For Ni2SbAs (P-6m2), we search for the strain along [11-20] under uniaxial stress that gives a density of 8.10 g/cm³ within 0.01 g/cm³. The calculations use MACE-MPA-0 in MACE 0.3.16. Only the settings -1.5, 0, +1.5 and +3 % are open to calculation.

The first run, at 0 %, gives 8.07 g/cm³. The value so far is too low. Since stretching a crystal usually lowers its density, the next run moves to -1.5 %, which gives 8.10 g/cm³. With this value inside the tolerance, no further run is needed.